Which of 8 crystals that contain gallium has a band gap of 1.696 eV, within 0.200 eV, is determined by calculating the band gap for one candidate at a time with HSE03 in VASP 6.6.1. The calculations were performed on structures relaxed in advance with PBEsol.

Values of mean atomic mass, already known, are tabulated for the candidates below.

| candidate | mean atomic mass (u) |
|---|---|
| GaIn3N4 (Pm) | 58.78 |
| Ga4Bi2SbP (I-42m) | 106.20 |
| GaIn2As3 (I-4m2) | 87.35 |
| YGaInSb3 (C2/m) | 106.45 |
| Sc3GaO6 (R3) | 30.06 |
| Sc2AlGaO6 (P-6m2) | 28.26 |
| AlGaInAs3 (P3m1) | 72.72 |
| AlGaAuP3 (P3m1) | 64.43 |

A trend is known from earlier results for crystals that contain gallium: a higher mean atomic mass mostly goes with a smaller band gap. It is applied here to guide the choice.

For GaIn2As3, the first candidate, a band gap of 0.436 eV is obtained.

As the last value lies below the target, AlGaInAs3, with a lower mean atomic mass of 72.72 u, follows. It yields 0.828 eV.

With the result too low, GaIn3N4 is calculated next, as its mean atomic mass of 58.78 u is lower. The value obtained is 0.868 eV.

A lower mean atomic mass is sought because the last value is too low. The candidate Sc3GaO6 (30.06 u) is taken and gives 5.902 eV.

For the target of 1.696 eV, the mean atomic mass of the wanted crystal is placed between 30.06 u and 58.78 u by the results so far and the search rule. No remaining candidate was found in this range. Of the four runs made, the closest result was given by GaIn3N4, at 0.868 eV.